The biaxial strain in the (001) plane is sought at which Ni3Pt3Si2Ge (I-4m2) has a density of 11.15 g/cm³ (tolerance 0.01 g/cm³). Runs are done with PET-OMat-S in UPET. Runs can only be made at the following settings: -0.75, 0, +0.75 and +1.5 %.

A first run at 0 % gives a value of 11.20 g/cm³. Status: the value is too high. It is known that stretching a crystal usually lowers its density. Setting +0.75 % lies on the side this indicates, and its result is 11.15 g/cm³. This is within tolerance of the target, and the search ends.